Minimum direct gap of NaI (rock salt) and the pressure required for a given value

Calculations with LDA in FLEUR are carried out at several values of the pressure until the minimum direct gap of NaI (rock salt) lies within 0.01 eV of 3.57 eV. Before these calculations, the structures were relaxed with r2SCAN. Results can be obtained at 0, 0.5, 1 and 1.5 GPa and at no other setting.

The first calculation, at 0 GPa, yields 3.36 eV. The search began at the end of the range. That first value was too low. So the remaining settings all lie on one side. Next comes 1 GPa, which gives 3.50 eV. A straight line through the last two runs reaches the target at about 1.50 GPa. The nearest available setting, 1.5 GPa, gives 3.57 eV. This falls within the tolerance of the target, so the search ends.